Calculations with PBEsol in GPAW 26.7.0 are used to find the share of S replaced by Se that gives ReWS4 (single layer) a lattice parameter a of 3.1716 Å, with a tolerance of 0.0050 Å. Runs are available at 0, 25, 50, 75 and 100 % and at no intermediate or further settings.

The run at 0 % is the first and gives 3.0968 Å. The first run used a setting at one end of the available range, and the result was too low. Only settings on one side are therefore left, and 50 % was run next. It gave 3.1446 Å. Drawing a straight line through the last two points puts the target near 78 %. The run at 75 %, the nearest available setting, gives 3.1710 Å. This is sufficiently close to the target of 3.1716 Å, so the search ends after three runs.